Which of 13 crystals of space group P4mm that contain oxygen has a mean nearest-neighbour distance of 1.9969 Å, within 0.0200 Å? The mean nearest-neighbour distance is calculated with PET-MAD-S 1.6 in UPET, one candidate at a time. Already available for every candidate is its mean atomic mass:

```
candidate  mean atomic mass (u)
MoTeO6                     39.9
Sr2TiPbO6                  52.6
BaTiO3                     46.6
PbTiO3                     60.6
CrMoO6                     30.5
Sr2ZrTiO6                  41.0
Ta3SbO10                   58.9
ReMoO6                     47.3
ZrTiSn2O6                  47.3
Cr3MoO12                   27.7
ZrSnPb2O6                  72.0
W2SO5                      60.0
HfPbO3                     86.7
```

The mean atomic mass serves as a guide here, since earlier results for crystals of space group P4mm that contain oxygen show that a higher mean atomic mass mostly comes with a larger mean nearest-neighbour distance.

The first candidate is ZrSnPb2O6, with a mean nearest-neighbour distance of 2.1455 Å.

Too high, so next comes a crystal with a lower mean atomic mass: Ta3SbO10, at 58.9 u. It gives 1.9006 Å.

A straight line through the last two results gives a target mean atomic mass of about 64.1 u. PbTiO3, at 60.6 u, is the closest one left and yields 1.9854 Å.

The crystal fits the target 1.9969 Å. The search is finished.